## Search over biaxial strain in the (001) plane for a target volume per atom of SiC (zinc blende)

At which biaxial strain in the (001) plane does the volume per atom of SiC (zinc blende) reach 9.890 Å³, within 0.020 Å³? Calculations with MEAM in LAMMPS are used to find it. Calculations are limited to -3.6, -2.4, -1.2 and 0 %.

The first run, at 0 %, gives 10.356 Å³. Value too high. The correction follows from the fact that stretching a crystal usually gives it more volume, so −1.2 % is run next and gives 10.200 Å³. The last two results, joined by a straight line, reach the target at about −3.6 %. At −3.6 %, the nearest available setting, the result is 9.886 Å³. This is within the tolerance, and the search ends after three runs.